Selection of a crystal with a prescribed estimated Vickers hardness from crystals that contain boron

This entry documents a search among 11 crystals that contain boron for an estimated Vickers hardness of 20.4 GPa (tolerance 0.7 GPa), evaluating candidates individually with PET-OMAD-S+D3(BJ) in UPET.

For reference, the formation energies of the candidates, taken from earlier calculations, are as follows.

\begin{tabular}{lrr}
\hline
candidate & structure & formation energy (eV/atom) \\
\hline
GaB2Sb2As & Imm2 & 0.17 \\
Al2In4B2Sb3As5 & Pm & 0.08 \\
Al2B2AsP3 & Amm2 & -0.17 \\
Al2BSb2As & I-4m2 & 0.10 \\
Al2In4B2Sb3As5 & P1 & 0.09 \\
Al2BSbAs2 & I-4m2 & 0.10 \\
B5SbAs2P2 & I-4m2 & -0.06 \\
Al3GaB2N6 & Cm & -1.15 \\
Al2In4B2Sb3As5 & C2 & 0.07 \\
BP & zinc blende & -0.46 \\
Al4B4SbAsP6 & Imm2 & -0.10 \\
\hline
\end{tabular}

Among crystals that contain boron, a higher formation energy has mostly gone with a lower estimated Vickers hardness in earlier results, and the search uses this as a guide.

1. The first calculation, for Al4B4SbAsP6, yields 8.0 GPa.
2. This result is too low. A crystal with a lower formation energy is therefore next. This is Al3GaB2N6, with a formation energy of -1.15 eV/atom. It gives 21.3 GPa.
3. To bring the result down, a crystal with a higher formation energy is chosen, namely BP at -0.46 eV/atom, and it yields 20.7 GPa.

This value lies within the tolerance, which identifies the crystal sought. The search stops after three runs.